We look for a crystal among 8 crystals that contain tantalum with a density of 7.78 g/cm³, to within 0.10 g/cm³. Each candidate is calculated separately, using LDA+U in SIESTA. Each candidate's mean atomic mass is known in advance. The values are:

```
candidate	mean atomic mass (u)
Ta3BiN4O4 (Cm)	72.65
TaSbO5 (I4mm)	54.67
Ta3SbN4O4 (Cm)	65.39
TaNbO5 (I4mm)	50.55
Ta3NbN4O4 (Cm)	62.98
MgTaVO6 (Cm)	39.13
Ta3VN4O4 (Cm)	59.48
TaVO5 (I4mm)	44.56
```

To choose the next candidate, the workflow relies on earlier results for crystals that contain tantalum: in these, a higher mean atomic mass mostly comes with a higher density. For the first candidate, Ta3BiN4O4, the calculation gives 8.67 g/cm³. Since the value is too high, we pick Ta3SbN4O4, whose mean atomic mass is lower at 65.39 u. The calculation gives 8.13 g/cm³. From a straight line through the last two points, the target should lie near a mean atomic mass of 60.68 u. Among the remaining candidates, Ta3VN4O4 (59.48 u) is closest, and it yields 7.85 g/cm³. Its result is within the tolerance, so the search stops here with this crystal as the answer.